**Finding a crystal with a chosen density of states near the Fermi level among films with (010) faces**

Which of 14 films with (010) faces has a density of states near the Fermi level of 0.47 states/eV per atom, within 0.05 states/eV per atom? To answer this, the density of states near the Fermi level is calculated for one candidate at a time with PBE in Quantum ESPRESSO 7.5.

The table below gives the mean nearest-neighbour distance of each candidate, taken from earlier calculations.

| candidate | crystal structure | film | mean nearest-neighbour distance (Å) |
|---|---|---|---|
| CoNiSiGe(010) | Pmc2_1 | 17.8 Å | 2.30 |
| TiTaW2(010) | Cmm2 | 4.6 Å | 2.65 |
| Si4GeC3(010) | Cm | 4.8 Å | 1.91 |
| Pt2SiGe(010) | P2_1/m | 5.5 Å | 2.42 |
| Ca2AgSi(010) | – | 8 Å, Ag at the surface | 2.81 |
| VW3Si8(010) | Immm | 3.9 Å | 2.50 |
| PdSi(010) | Pnma | 5.2 Å | 2.41 |
| TiSi(010) | Cmmm | 6.3 Å | 2.63 |
| CoNiPt(010) | Imm2 | 7.3 Å | 2.51 |
| W3SiGe5(010) | Fmm2 | 21.2 Å | 2.62 |
| B3PN2(010) | Cm | 5.3 Å | 1.46 |
| HfTiC2(010) | Pmmn | 6.8 Å | 2.19 |
| ZrTi5N6(010) | C2/m | 9.2 Å | 2.06 |
| Zr3CN2(010) | Immm | 9.3 Å | 2.22 |

In earlier results for films with (010) faces, a higher density of states near the Fermi level was mostly found where the mean nearest-neighbour distance was larger. This relation, limited to films with (010) faces, is used to select candidates.

For Si4GeC3(010), the first candidate, the density of states near the Fermi level comes out at 0.31 states/eV per atom. The result is below the target, which points to a crystal with a larger mean nearest-neighbour distance. ZrTi5N6(010), whose mean nearest-neighbour distance is 2.06 Å, gives 0.38 states/eV per atom. A linear estimate from the last two results places the target at a mean nearest-neighbour distance of about 2.25 Å. The nearest remaining candidate is Zr3CN2(010), at 2.22 Å, which yields 0.24 states/eV per atom. This goes against the rule of thumb: Zr3CN2(010) lies further from the target, showing that mean nearest-neighbour distance is not the whole story. The search goes on. Since the result falls short of the target, PdSi(010) is chosen next for its larger mean nearest-neighbour distance of 2.41 Å. Its value is 0.39 states/eV per atom. A straight line through the last two results puts the target at a mean nearest-neighbour distance of about 2.51 Å. Of the candidates left, CoNiPt(010) comes closest (2.51 Å), and it gives 1.40 states/eV per atom. On a straight line through the two latest results, the target corresponds to a mean nearest-neighbour distance of about 2.42 Å. Among the remaining candidates Pt2SiGe(010) is nearest, with 2.42 Å. Its value is 0.47 states/eV per atom. This is the crystal sought, as its value is close enough to 0.47 states/eV per atom.